The aim here is to find the strain along [001] under uniaxial stress for which Ni3IrSi2Ge2 (Pm) has a volume per atom of 13.20 Å³, to within 0.01 Å³. Calculations were carried out with VASP 6.6.1 at the r2SCAN level. Runs are available at -2.4, -1.2, 0, +1.2 and +2.4 % and at no other settings.

We began at 0 %, which yields 13.26 Å³. The value obtained so far is too high. Since stretching a crystal usually gives it more volume, the next run was made at −2.4 %, which gives 13.14 Å³. The last two values, joined by a straight line, point to about −1.2 %. Since −1.2 % is the closest available setting, it was used next and gives 13.20 Å³. This meets the target within the tolerance, and the search is therefore complete.